**Which of the crystals that contain titanium has the wanted mean nearest-neighbour distance**

Our target is a mean nearest-neighbour distance of 2.7152 Å, with a tolerance of 0.0300 Å, somewhere among 10 crystals that contain titanium. We calculate the candidates one by one with LDA in Quantum ESPRESSO 7.5.

To guide the choice, here is the mean atomic mass of every candidate, known before the search.

```
candidate    structure  mean atomic mass (u)
ZrTiO4            Pmmn                  33.8
TiPd3       Cu3Au type                  91.8
Zr2HfTiSi4        Pmm2                  65.1
Hf2TiC3         I4/mmm                  73.5
ZrTiPb2O6         Amm2                  64.9
Ti3MoSi8          Amm2                  38.7
HfTi3Si4          Pmma                  54.3
TiRu2MoN2         P4mm                  62.3
TiSiCN          P4/mmm                  25.5
TiMo         CsCl type                  71.9
```

Among crystals that contain titanium, a higher mean atomic mass has mostly gone with a larger mean nearest-neighbour distance in earlier results, and the search uses this to choose the next candidate. The first candidate is Zr2HfTiSi4, and its mean nearest-neighbour distance comes out as 2.6419 Å. The result is below the target. We move to a crystal with a higher mean atomic mass, TiMo at 71.9 u, and obtain 2.6825 Å. Fitting a straight line to the last two results places the target at a mean atomic mass of about 77.4 u. Hf2TiC3, at 73.5 u, is the closest of those left, and its result is 2.1931 Å. The result for Hf2TiC3 does not follow the rule of thumb and moves away from the target. We keep in mind that the mean atomic mass is not the only factor and go on. Since the value is too low, we pick TiPd3, whose mean atomic mass is higher at 91.8 u. The calculation gives 2.7130 Å. That settles it after four runs: this crystal is the one we were looking for.